Tuning the mean nearest-neighbour distance of TiSi (Pnma) through the shear strain between [100] and [010]

It is to be determined at which shear strain between [100] and [010] a mean nearest-neighbour distance of 2.4728 Å ± 0.0010 Å is obtained for TiSi (Pnma). r2SCAN calculations are run in the unnamed plane-wave code for this. The runs are restricted to 0, +1.12, +2.25 and +3.38 %.

At 0 %, a value of 2.4762 Å is found in the first run. Too high a value was returned by the first run, made at an extreme setting. This left settings on a single side, of which +1.12 % was taken next. It gave 2.4735 Å. The result lies close enough to the target, and no further runs are needed. In total, two runs were made.